# Tuning the mean nearest-neighbour distance of In4As2PN (R3m) through the strain along [0001] under uniaxial stress

To find the strain along [0001] under uniaxial stress at which In4As2PN (R3m) attains a mean nearest-neighbour distance of 2.4432 Å, within 0.0008 Å, we performed a series of MACE-MPA-0 calculations with MACE. Since runs are possible only at -4.5, -3, -1.5 and 0 %, the answer is restricted to these values.

The search started from 0 %, which gives a value of 2.4593 Å.

It is known that stretching a crystal usually moves its atoms apart. As the current result was too high, this pointed to -3 % as the next setting, and the run there gave 2.4488 Å.

Drawing a straight line through the last two points suggests that the target is reached at roughly -4.6 %. At the nearest available setting, -4.5 %, the calculation yields 2.4436 Å.

This value lies within the tolerance, so the search was complete after three runs.